Searching among crystals that contain cobalt for a given mean nearest-neighbour distance

Our search covers 11 crystals that contain cobalt. The target is a mean nearest-neighbour distance of 2.300 Å with a tolerance of 0.020 Å. Each step is one calculation with PET-OMat-S in UPET. We start from what is known. The following table lists the mean atomic mass of each candidate.

```
candidate             mean atomic mass (u)
CoPt5Si2Ge (Amm2)                      129
FeCo2Pt4 (R-3m)                        136
Hf2CoPd3Si4 (P-4m2)                     85
AlGaCo2Cu2Ru2 (P4mm)                    68
Fe8Co7Ni (P4/mmm)                       57
La2MnCoO6 (R-3)                         49
CoSe (NiAs type)                        69
CoNiSiGe (P2_1)                         55
Fe3Co3Pt2 (Pmmm)                        92
InCo3C (Pm-3m)                          61
Co3GeSnS2 (R-3m)                        62
```

Earlier results for crystals that contain cobalt show that those with a higher mean atomic mass mostly have a larger mean nearest-neighbour distance. We use this to guide the choice.

The search opens with AlGaCo2Cu2Ru2, whose mean nearest-neighbour distance turns out to be 2.509 Å.

We are above the target, so the next crystal should have a lower mean atomic mass. La2MnCoO6 fits, with 49 u, and gives 2.044 Å.

The value is below the target. We therefore choose InCo3C, which has a higher mean atomic mass of 61 u, and obtain 2.074 Å.

Too low. To bring the value up, we move to a higher mean atomic mass. The next candidate is Co3GeSnS2 with 62 u, and it gives 2.299 Å.

We are now within the tolerance, so this is the crystal the search was meant to find.